We search 15 crystals of 5 elements for a volume per atom of 15.300 Å³, within 0.700 Å³. The calculations use r2SCAN in VASP 6.6.1. One candidate is done at a time. Candidates and their known mean atomic mass:

| candidate | structure | mean atomic mass (u) |
|---|---|---|
| Ta2Nb2WMoP6 | Amm2 | 84 |
| BaHfSnPbO6 | P4mm | 74 |
| GeSnBi2Sb2Te8 | C2/m | 134 |
| SrMgZrSnO6 | I-4 | 42 |
| Ag2HgSiTe3O | Cm | 105 |
| Sc6AlGa2InN10 | Amm2 | 35 |
| KLaZrSnO6 | P-42c | 48 |
| BaSrHfSnO6 | F-43m | 62 |
| Mg5ZnTeSe3S2 | Pm | 51 |
| Nb3Ir3Si2GeSn | Pm | 110 |
| HfTiTaRuO8 | P-1 | 53 |
| ZrHf3NbC3N2 | Imm2 | 78 |
| AlGaIn3AsP4 | Cm | 64 |
| GaInCu2W4O16 | C2 | 54 |
| NaCaNbBiO6 | F-43m | 46 |

For crystals of 5 elements, a higher mean atomic mass mostly goes with a larger volume per atom. We use this to pick the next candidate. BaSrHfSnO6 is calculated first. It gives 13.958 Å³. Too low. Next comes a crystal with a higher mean atomic mass, BaHfSnPbO6 (74 u). Result: 14.050 Å³. The last result is too low. So a crystal with a higher mean atomic mass is next: ZrHf3NbC3N2, with 78 u. It gives 11.975 Å³. With ZrHf3NbC3N2 the result got worse, not better. So the mean atomic mass is not the whole story. The search continues. Since the result is too low, the next candidate has a higher mean atomic mass. This is Ta2Nb2WMoP6, with 84 u. Its result: 15.377 Å³. This crystal matches the target 15.300 Å³. The search stops after four runs.